The task is to find the pressure at which SiO2 (P4_12_12) has a lattice parameter a of 4.78 Å, to within 0.02 Å. The calculations use PBEsol in the unnamed code. The calculations can be set up for the following settings and no others: 0, 1.5, 3 and 6 GPa.

A first run at 0 GPa returns 5.03 Å. So far the result is too high. We know that pressure usually shortens the lattice parameters. This points to 1.5 GPa as the next setting, which gives 4.89 Å. The linear estimate from the last two runs is about 2.7 GPa. We use the closest setting, 3 GPa, and get 4.79 Å. This meets the target of 4.78 Å within the tolerance, and the search stops.

The following table summarizes every run in the order in which it was performed.

```
pressure (GPa),a (Å)
0,5.03
1.5,4.89
3,4.79
```